At which strain along [010] under uniaxial stress does the volume per atom of AlGa6InSb6As2 (Imm2) reach 28.916 Å³, within 0.020 Å³? I answer this question with PBE calculations in the unnamed plane-wave code. The settings at which I am able to carry out runs are -2.4, -1.6, -0.8 and 0 %.

I start with a run at 0 % and obtain 29.277 Å³. My result is too high at this point. Since stretching a crystal usually gives it more volume, the next setting should be -1.6 %. It gives 29.041 Å³.

The linear estimate from the last two runs puts the target at about -2.45 %. The nearest setting I can use is -2.4 %, and there I get 28.911 Å³. This result, 28.911 Å³ at -2.4 %, is within the tolerance, so the search ends after three runs.